Runs with PBE in VASP 6.6.1 search for the strain along [010] under uniaxial stress that brings the band gap of KSn2BiO6 (Amm2) to 0.908 eV, within 0.007 eV. Runs are possible only at -2, -1, 0, +1 and +2 %.

At -1 %, the first result is 0.980 eV. The value exceeds the target. To find the direction, a second run is made at 0 %. Result: 0.948 eV. By a linear estimate, the target lies near +1.2 %. The next run uses the nearest setting, +1 %, and returns 0.912 eV. That is within the tolerance of the target, so the search ends.